Among 10 crystals of space group P6_3mc, the one with a band gap of 0.929 eV, within 0.100 eV, is sought. The band gap is calculated for one candidate at a time, with LDA in GPAW 26.7.0. Before these calculations, the structures had been relaxed with PBEsol.

The mean atomic mass of each candidate is available beforehand. It is shown here.

```
candidate  mean atomic mass (u)
CsHgBr3                     115
MgS                          28
MgZn2O3                      34
HgS                         116
MgHgS2                       72
MoC                          54
TiC                          30
Al4AsP3                      34
GaAl3N4                      26
ZnS                          49
```

The choice is guided by earlier results for crystals of space group P6_3mc. In these, a higher mean atomic mass mostly went with a smaller band gap.

A first calculation is made for GaAl3N4. It gives 3.624 eV.

Too high a value is found. Next comes CsHgBr3, whose mean atomic mass is higher, at 115 u. The result is 1.541 eV.

This is too high. So a crystal with a higher mean atomic mass is taken next: HgS, with 116 u. It gives 0.000 eV.

Among the untried candidates, none has a mean atomic mass between 115 u and 116 u. This interval is where the wanted crystal is expected, given the results so far and the search rule. The search is therefore ended without a hit. The closest value was 1.541 eV, for CsHgBr3.